Runs with r2SCAN in VASP 6.6.1 are used to pin down the pressure at which the lattice parameter a of Mg2Pb (antifluorite) equals 6.684 Å, to within 0.010 Å. The set-up allows 0, 1.5, 3 and 4.5 GPa only, so any answer has to come from one of these.

The first run, at 0 GPa, gives 6.821 Å.

Because pressure usually shortens the lattice parameters, and the current value is too high, 3 GPa is the setting to try next. It gives 6.682 Å.

This meets the target of 6.684 Å to within the tolerance, and the search ends.